### Candidates among crystals of space group P4/mmm that contain copper for a required maximum zone-centre phonon frequency without LO shift

Calculations with PBE in VASP were performed for one candidate at a time, in order to identify among 10 crystals of space group P4/mmm that contain copper one whose maximum zone-centre phonon frequency without LO shift is 249.74 cm⁻¹, within 4.00 cm⁻¹.

The mean atomic mass of each candidate is already known and is listed below.

```json
[
  {"candidate": "AlCu2Rh", "mean atomic mass (u)": 64.25},
  {"candidate": "TiGaCu6", "mean atomic mass (u)": 62.36},
  {"candidate": "AlCu", "mean atomic mass (u)": 45.26},
  {"candidate": "Zr4CuHg", "mean atomic mass (u)": 104.84},
  {"candidate": "CuIr", "mean atomic mass (u)": 127.88},
  {"candidate": "NiCu2Ag", "mean atomic mass (u)": 73.41},
  {"candidate": "Al2CuRu", "mean atomic mass (u)": 54.64},
  {"candidate": "NiCu2Ru", "mean atomic mass (u)": 71.71},
  {"candidate": "Ti2CoCu", "mean atomic mass (u)": 54.55},
  {"candidate": "CuAu", "mean atomic mass (u)": 130.26}
]
```

In the search, use was made of the tendency, seen in earlier results for crystals of space group P4/mmm that contain copper, of a higher mean atomic mass to go mostly with a lower maximum zone-centre phonon frequency without LO shift. A value of 398.09 cm⁻¹ was obtained for the first candidate, Al2CuRu. This result is too high, so a candidate with a higher mean atomic mass was taken next: CuAu, with a mean atomic mass of 130.26 u. It gave 185.06 cm⁻¹. A straight line through the last two results indicates a mean atomic mass near 107.30 u. Among those left, Zr4CuHg (104.84 u) is nearest and gave 193.62 cm⁻¹. Too low a result led to the choice of a crystal with a lower mean atomic mass, namely NiCu2Ag (73.41 u), which yielded 226.64 cm⁻¹. This result is too low, so a candidate with a lower mean atomic mass was taken next: TiGaCu6, with a mean atomic mass of 62.36 u. It gave 247.83 cm⁻¹. The result matches the target of 249.74 cm⁻¹, and the search among the crystals was ended.